## Mean nearest-neighbour distance across crystals that contain tin: a screening study

This search covers 9 crystals that contain tin, and the aim is a mean nearest-neighbour distance of 2.071 Å within 0.020 Å. Candidates are calculated one by one with SevenNet-l3i5+D3(BJ) in SevenNet 0.13.0. Already known for all candidates, the mean atomic mass is listed below.

```
candidate	structure	mean atomic mass (u)
SnCl4	P2/c	52
Ba2TiSnO6	Pmm2	54
Zn2GeSnO6	R3	42
TiSnPb2O6	P4/mmm	68
TiSnSe4	P3m1	80
BaTi2SnO6	Amm2	45
NaLaSn2O6	P4/mmm	50
Sn3N4	Fd-3m	59
SiGeSn2O8	Imm2	39
```

For crystals that contain tin, earlier results point to a link: a higher mean atomic mass usually comes with a larger mean nearest-neighbour distance. The search uses this as a guide. The first candidate is SiGeSn2O8, with a mean nearest-neighbour distance of 1.868 Å. Since the result is below the target, the next candidate has a higher mean atomic mass. The choice is NaLaSn2O6 (50 u), which gives 2.183 Å. The last two results, joined by a straight line, point to a mean atomic mass near 46 u. Next is BaTi2SnO6, whose mean atomic mass of 45 u is closest, and it gives 1.999 Å. Here the screening comes to an end with no hit. The rule behind the search, together with the results so far, calls for a mean atomic mass between 45 u and 50 u, and the list of untried candidates holds none in that range. With 1.999 Å, the value for BaTi2SnO6 was the closest.